# SiGe3Sn2 (P3m1): setting the lattice parameter a with the share of Sn replaced by In

We want to find the share of Sn replaced by In at which SiGe3Sn2 (P3m1) has a lattice parameter a of 4.1973 Å, give or take 0.0020 Å. To find it, we run r2SCAN calculations in the unnamed plane-wave code. The available settings are limited to 0, 5.56, 12.5 and 25 %.

At 25 %, the first calculation yields 4.1598 Å.

The value from the first run, made at one end of the range of settings, is too low. The remaining candidates all lie on one side of it. Taking 5.56 % next, we get 4.1872 Å.

We are heading in the right direction, just not far enough yet. At 0 % the result is 4.1976 Å.

This is close enough to the target, and no further runs are needed.

All the runs from this section are collected in the following table, in the order in which they were done.

```
share replaced (%)   a (Å)
25                  4.1598
5.56                4.1872
0                   4.1976
```